Calculations with PBEsol in Quantum ESPRESSO 7.5 are used to determine the strain along [110] under uniaxial stress at which the uniaxial stress of NaMnSb (P4/nmm) equals -1.15 GPa, within 0.10 GPa. Calculations are available only at the following settings: -2, -1, +1 and +2 %.

The first run, at +2 %, gives 1.02 GPa. It is known that more stretching needs more tensile stress. As the value was too high, the search moved to +1 %, and the result was 0.52 GPa. A straight line through the last two runs reaches the target at about -2.3 %. The nearest available setting is -2 %, which gives -1.16 GPa. This lies within the tolerance of the target value, and the search ends here.

The runs described above are given in the table below in chronological order.

| strain (%) | uniaxial stress (GPa) |
|---|---|
| 2 | 1.02 |
| 1 | 0.52 |
| -2 | -1.16 |